The question was at which pressure the bulk modulus of GaP (zinc blende) came to 119.2 GPa, within 2.0 GPa. This was answered by PBEsol calculations in Quantum ESPRESSO. Only the settings 0, 2, 4 and 8 GPa were available for runs.

A first calculation at 0 GPa gave 85.1 GPa. The result of the first run, made at an end of the range of settings, was too low. That left only the settings on one side. 2 GPa was tried next and gave 94.1 GPa. A straight line through the last two runs reached the target at about 7.6 GPa. The nearest available setting was 8 GPa, which gave 118.8 GPa. With 118.8 GPa at 8 GPa, the target was met. Search complete after three runs.